This part of the data set asks at which share of Zr replaced by Hf the formation energy of ZrInC2 (P2/m) reaches 0.3790 eV/atom, within 0.0020 eV/atom. The answer comes from calculations with PET-OMAD-S in UPET 0.3.1. Calculations exist at 0, 33.3, 66.7 and 100 %. Settings in between were not run.

The search starts at 0 %, where the result is 0.3901 eV/atom. The first run used a setting at one end of the available range, and its value came out too high. Only settings on one side of it remain, so the next run uses 33.3 %. It gives 0.3778 eV/atom. Since this falls within the tolerance, the search is complete. If one interpolates between the runs, a value of exactly 0.3790 eV/atom corresponds to about 30.1 %.